For MgZn3O4 (Amm2), we search for the strain along [100] under uniaxial stress that brings the minimum direct gap to 1.258 eV, accepting any result within 0.003 eV. All runs use PBEsol in GPAW. Runs are available at -2, -1, 0, +1 and +2 % and at no other settings.

The first run, at 0 %, gives 1.228 eV. The result is too low, but a single run says nothing about which way to go. A second run at +2 % gives 1.264 eV.

Between 0 % and +2 % the result crosses the target, so the next run is at +1 %. It gives 1.257 eV. That is within the tolerance, and the search stops here, after three runs in total.